At which biaxial strain in the (0001) plane does the density of Cs2O (R-3m) come to 4.522 g/cm³, within 0.006 g/cm³? We answered this with r2SCAN calculations in the unnamed code. Only -1.2, 0, +1.2 and +2.4 % are available as settings for the runs.

The first run, at 0 %, gives 4.556 g/cm³. It is known that stretching a crystal usually lowers its density. The result so far was too high, so the next setting was +1.2 %. This gave 4.518 g/cm³. This lies within the tolerance, which ends the search after two runs. The exact value of 4.522 g/cm³ corresponds to about +1.07 %, interpolated between the runs.